At which share of Sc replaced by Pb does the longitudinal speed of sound of ScS (rock salt) reach 5.379 km/s, within 0.200 km/s? We answer this with calculations using PBEsol in VASP 6.6.1. Runs are available at 0, 25, 75 and 100 % and at no other settings.

The first run, at 100 %, gives 3.668 km/s. The value from the first run, made at the end of the range, is too low. The remaining settings all lie on one side, so 75 % comes next. It yields 3.854 km/s. That was a step the right way but too small. Going on to 0 % gives 7.092 km/s. A linear estimate from the last two runs points to about 40 %. The nearest setting available is 25 %, and there the result is 5.513 km/s. This lies within the tolerance, so we are done.

Below is the full list of runs from the steps above, kept in the order in which they were made.

| share replaced (%) | longitudinal speed of sound (km/s) |
|---|---|
| 100 | 3.668 |
| 75 | 3.854 |
| 0 | 7.092 |
| 25 | 5.513 |